r2SCAN calculations in VASP are used to find the number of layers at which the band gap of SnSe2 (CdI2 type) equals 0.930 eV to within 0.007 eV. Before these calculations, all structures were relaxed with a different method, PBE+D3(BJ). Runs are available at 1, 2, 3 and 5 layers and at no other settings.

We begin at 1 layer and obtain 1.039 eV. With the first run at a limit of the range and its value too high, the remaining choices all lie on one side. The run at 2 layers yields 0.930 eV. That is within the tolerance, and the search stops here, after two runs in total.